Finding the biaxial strain in the (001) plane that gives FeAs (Pnma) a chosen volume per atom

The question is at which biaxial strain in the (001) plane the volume per atom of FeAs (Pnma) reaches 12.78 Å³. A tolerance of 0.02 Å³ is allowed. Calculations with PBEsol in VASP answer it. We can run the calculation at -1.6, -0.8, 0, +0.8 and +1.6 %, and at no other setting.

First run: at 0 %, the value is 12.91 Å³.

The value so far is too high. We know that stretching a crystal usually gives it more volume. The next setting is therefore −1.6 %. It gives 12.67 Å³.

Draw a straight line through the last two points. It meets the target near −0.87 %. At −0.8 %, the closest setting, we get 12.79 Å³.

This is close enough. The search is complete after three runs.